This section looks for a crystal among 16 crystals of space group Pnma whose volume per atom is 25.6 Å³, give or take 0.6 Å³. Candidates are calculated one by one with PBE+U in VASP. We already know the mean atomic mass of each candidate, collected in the table below.

```
candidate,mean atomic mass (u)
VTlNiO4,54.00
MnAsO4F,30.41
EuAlCo,79.29
CaVO3,27.80
InTlFeO3,70.51
KCrTl2O3,78.26
GdWBC,90.98
LiCrCO4,19.28
RbMnAsO4,39.90
FeCuSiO4,30.21
EuSb2S4,74.82
MnAlGeO4,31.22
SmGdSe3,108.90
GdDyPt,171.61
LaCrO3,47.78
LiYMnO4,30.68
```

The choice is guided by earlier results for crystals of space group Pnma: those whose mean atomic mass is higher mostly have a volume per atom that is larger.

We begin with VTlNiO4, whose volume per atom comes out as 11.3 Å³. With the result below the target, we try GdDyPt, whose mean atomic mass of 171.61 u is higher. Its result is 25.7 Å³. So this crystal is the one sought, found in two runs.